For NbB2 (P6/mmm), a Drude plasma energy of 8.650 eV is wanted, within 0.010 eV. The pressure that gives it is found from r2SCAN calculations in the unnamed code. Available settings: 0, 2, 4 and 6 GPa. No other settings can be run.

The search is started at 4 GPa. The result is 8.714 eV. This result is too high. To find the direction, a second run is needed. At 0 GPa, it gives 8.620 eV. From a linear estimate, the target is expected near 1.3 GPa. So 2 GPa is used, as the closest setting. The result is 8.669 eV. No setting meets the tolerance. The target of 8.650 eV lies between the results of 0 GPa and 2 GPa, which are neighbours among the available settings. Neither result is close enough. The nearest is obtained with 2 GPa, at 8.669 eV. A straight line between the two results reaches the target at about 1.2 GPa.